### Finding the share of Ga replaced by Al that gives BaSrGa8 (C2/m) a chosen longitudinal speed of sound

The aim is to find the share of Ga replaced by Al at which BaSrGa8 (C2/m) has a longitudinal speed of sound of 4.10 km/s, within 0.10 km/s. Each run is a MACE-MPA-0 calculation in MACE. The available settings are 12.5, 50, 87.5 and 100 %, and no others can be run.

The search starts at 12.5 %. The result is 3.81 km/s. The result of the first run, taken at an end of the available settings, is too low. This leaves the settings on one side only. With 87.5 %, the calculation gives 5.11 km/s. The results at 12.5 % and 87.5 % bracket the target. The next run is at 50 %, in between, and gives 4.42 km/s. Among the available settings, none hits the target. The results for 12.5 % and 50 % bracket 4.10 km/s, and these two settings are neighbours. The better of them is 12.5 %, with 3.81 km/s. By linear interpolation, the target would be reached at roughly 30 %.